The question was at which pressure the band gap of Rb2Se (antifluorite) reached 1.977 eV, within 0.010 eV. We answered it with PBEsol calculations in VASP 6.6.1. The available settings were 0, 1, 2 and 4 GPa. No others could be used.

The first run was at 4 GPa. It gave 2.093 eV.

The first run sat at the edge of the available settings, and its value came out too high. That left one side to search. 2 GPa came next and gave 1.977 eV.

That met the tolerance. The search was over after two runs.